At what biaxial strain in the (0001) plane does the density of W2Mo2Se5S3 (P3m1) come to 7.58 g/cm³, within 0.02 g/cm³? This is settled by calculations with UPET using PET-OMat-S+D3(BJ). It should be kept in mind that the available settings are limited to -1.5, -0.75, 0, +0.75 and +1.5 %.

Starting at -1.5 %, one obtains 7.85 g/cm³. The result so far was too high, and since stretching a crystal usually lowers its density, the next run used -0.75 %, which gave 7.77 g/cm³.

A linear estimate based on the two latest runs gives roughly +1.03 %, and the calculation at the closest available setting, +0.75 %, returns 7.59 g/cm³. As this result falls within the tolerance around the target of 7.58 g/cm³, the search stopped at this point.